The target is an ionisation energy of 5.13 eV, within 0.10 eV, among 9 films with (11-20) faces. Each candidate is calculated separately with PBE+D3(BJ) in SIESTA. The structures were relaxed beforehand with r2SCAN.

Known values of band gap from earlier calculations:

```
candidate         crystal structure    film  band gap (eV)
CsCd4P3(11-20)                 R-3m   6.5 Å          0.354
CaAgAs(11-20)              P6_3/mmc   8.8 Å          0.373
Al2AsP(11-20)                   R3m   7.9 Å          1.308
InB3Sb2P2(11-20)                R3m   3.7 Å          1.033
CaSb2O6(11-20)                P-31m  10.6 Å          1.908
GaAlAs2(11-20)                  R3m   6.1 Å          0.365
NaBiS2(11-20)                  R-3m  16.3 Å          1.595
CaClF(11-20)               P6_3/mmc   7.9 Å          5.616
In3AsP2(11-20)                 P3m1   4.3 Å          1.841
```

In earlier results for films with (11-20) faces, band gap and ionisation energy mostly rise together, a larger band gap coming with a higher ionisation energy. The next candidate is chosen accordingly. The first result, for NaBiS2(11-20), is 4.60 eV. That is too low, so a crystal with a larger band gap comes next: CaSb2O6(11-20), with 1.908 eV. It gives 6.93 eV. This is above the target. A candidate with a smaller band gap should help, and In3AsP2(11-20) has one, at 1.841 eV. Its result is 5.18 eV. This is the crystal that was looked for, and the search ends.